### Searching tin-doped crystals for a target substitution energy

The aim is to find, among 11 tin-doped crystals, a crystal with a substitution energy of 4.158 eV, accepted within 0.300 eV. Each candidate is calculated separately with PBEsol, using VASP.

The table below lists the distance to the site's neighbours of each candidate, taken from earlier calculations.

```
candidate,crystal structure,defect,mean distance to neighbours (Å)
RuBiO3,R3c,"Sn-doped, cell of 30 atoms",2.289
HfTi3O8,P2,"Sn-doped, cell of 24 atoms",2.073
Ti4Sb3,I-43d,"Sn-doped, cell of 28 atoms",2.821
GaAlN2,P3m1,"Sn-doped, cell of 32 atoms",2.107
MgCuSi,P-62m,"Sn-doped, cell of 27 atoms",2.747
HfTi2CN2,Imm2,"Sn-doped, cell of 30 atoms",2.221
Al3Ga3As4P2,P3m1,"Sn-doped, cell of 36 atoms",2.597
Zr3HfN4,R-3m,"Sn-doped, cell of 32 atoms",2.330
ZnSiSb2,R3m,"Sn-doped, cell of 52 atoms",2.864
In2Pt,antifluorite,"Sn-doped, cell of 24 atoms",2.729
Zn2SiGeP4,I-4,"Sn-doped, cell of 32 atoms",2.475
```

Among tin-doped crystals, a larger distance to the site's neighbours has mostly gone with a lower substitution energy in earlier results. This trend guides the choice of candidates. The first candidate is Sn-doped Zn2SiGeP4, with a calculated substitution energy of 0.746 eV. The last result falls short of the target, so Sn-doped GaAlN2 is calculated next, with a smaller distance to the site's neighbours of 2.107 Å. It gives 3.381 eV. Since the value is too low, a candidate with a smaller distance to the site's neighbours is chosen next. This is Sn-doped HfTi3O8, whose distance to the site's neighbours is 2.073 Å, and its result is 4.223 eV. With this result inside the tolerance, the crystal is identified, and the workflow stops after three runs.